The question is at which biaxial strain in the (001) plane the volume per atom of ScBAs2 (Cm) reaches 17.19 Å³, within 0.07 Å³. This can be answered with calculations using PET-MAD-S 1.6 in UPET 0.3.1. Only the following settings can be run: -3, -1.5, 0, +1.5 and +3 %.

At 0 % the result is 17.51 Å³. Here it helps to recall that stretching a crystal usually gives it more volume. The value is currently too high, so the next run uses -1.5 % and gives 17.23 Å³. That is within tolerance of the target, so the search stops here.